The target is a density of 7.070 g/cm³ ± 0.010 g/cm³ for BaMoO3 (cubic perovskite). The pressure is varied and each setting is evaluated with PBE in SIESTA. Calculations are available only at the following settings: 0, 2, 4 and 6 GPa.

Starting at 0 GPa, the calculation returns 6.924 g/cm³. The result so far is too low. Given that pressure raises the density, 2 GPa is chosen next and yields 6.999 g/cm³.

A linear fit to the two most recent results places the target near 3.9 GPa. At 4 GPa, the nearest setting available, the result is 7.075 g/cm³. As this is within tolerance of the target value, no further runs are needed.

The table below lists every run in the sequence in which it was carried out.

```
pressure (GPa)  density (g/cm³)
0                         6.924
2                         6.999
4                         7.075
```